**Adjusting pressure to reach a target minimum direct gap for ZrTi2Pb3O9 (Cmm2)**

We sought the pressure at which the minimum direct gap of ZrTi2Pb3O9 (Cmm2) reaches 2.600 eV, within 0.020 eV, using PBE calculations in the unnamed plane-wave code. Runs are available at 0, 2.5, 5 and 7.5 GPa and at no other settings.

The first run, at 0 GPa, gives 2.919 eV. Since the first run was made at an extreme setting and the value obtained was too high, the remaining settings all lie on one side. Of these, 2.5 GPa is the next, and it gives 2.739 eV. The last two values, joined by a straight line, point to about 4.4 GPa. Since 5 GPa is the closest available setting, it was used next and gives 2.593 eV. With the target of 2.600 eV now matched within the tolerance, the search ends after three runs.

For completeness, the calculations are collected in the following table in chronological order.

```
pressure (GPa)  minimum direct gap (eV)
0                                 2.919
2.5                               2.739
5                                 2.593
```